Target minimum direct gap: a search through crystals of space group P3m1

Task: find which of 14 crystals of space group P3m1 had a minimum direct gap of 1.267 eV, within 0.060 eV. The minimum direct gap was calculated with WC in Elk, one candidate at a time. Before these runs, the structures had been relaxed using PBE. Listed below is the mean atomic mass of each candidate, known in advance.

| candidate | mean atomic mass (u) |
|---|---|
| ScGaN2 | 35.7 |
| MgCdTe2 | 98.0 |
| MgCdSe2 | 73.7 |
| Cd2HgS3 | 86.9 |
| Al2GaAs2P | 50.8 |
| MgCdS2 | 50.2 |
| CdZnS2 | 60.5 |
| YScInN3 | 48.5 |
| GaBP2 | 35.6 |
| Al3SbAsP | 51.4 |
| ZnCdTe2 | 108.2 |
| ScInN2 | 46.9 |
| MgZnO2 | 30.4 |
| GaAlAs2 | 61.6 |

The next candidate was chosen using earlier results for crystals of space group P3m1, in which a higher mean atomic mass mostly came with a smaller minimum direct gap. The search began with GaAlAs2. Result: 0.487 eV. Since the value was too low, the next candidate needed a lower mean atomic mass. MgZnO2, at 30.4 u, was run and gave 1.636 eV. A straight line through the last two results put the target at a mean atomic mass of about 40.4 u. Of those left, ScGaN2 came nearest (35.7 u) and gave 2.104 eV. ScGaN2 went the wrong way, against the rule of thumb. The mean atomic mass evidently did not decide the result alone. Continued. Result too high. Moved to a higher mean atomic mass with CdZnS2 (60.5 u): 1.151 eV. The last two results, joined by a straight line, placed the target near a mean atomic mass of 57.5 u. The nearest candidate left, Al3SbAsP at 51.4 u, was run next and gave 0.519 eV. For Al3SbAsP, the result moved away from the target, against the expected trend. The mean atomic mass alone did not settle it. The search was continued. Since the value was too low, the next candidate needed a lower mean atomic mass. ScInN2, at 46.9 u, was run and gave 1.305 eV. The value fell within the tolerance, so the search ended with this crystal.